### Locating a required band gap among crystals that contain indium

Among 9 crystals that contain indium, we seek a band gap of 3.146 eV, within 0.050 eV. Each trial is one PBEsol calculation in GPAW 26.7.0. A separate method, r2SCAN, was used to relax the structures first. Each candidate's mean atomic mass is available from the start:

| candidate | mean atomic mass (u) |
|---|---|
| InBr (Cmcm) | 97.36 |
| Al2GaInSb4 (P1) | 90.69 |
| GaInBiAs (Pmm2) | 117.11 |
| AlGaIn4Sb2P4 (Cm) | 76.95 |
| ScInO3 (R-3) | 41.55 |
| AlIn7P8 (P-42m) | 67.41 |
| InAu (P-3m1) | 155.89 |
| AlInP2 (R3m) | 50.94 |
| In2PTe (R-3m) | 97.05 |

For crystals that contain indium, earlier results show that those with a higher mean atomic mass mostly have a smaller band gap, so the choice follows mean atomic mass.

1. First, Al2GaInSb4. Its band gap comes out as 0.343 eV.
2. Since the value is too low, ScInO3 follows, its mean atomic mass being lower at 41.55 u. It yields 3.148 eV.

Its value matches 3.146 eV within the tolerance, so this is the crystal looked for.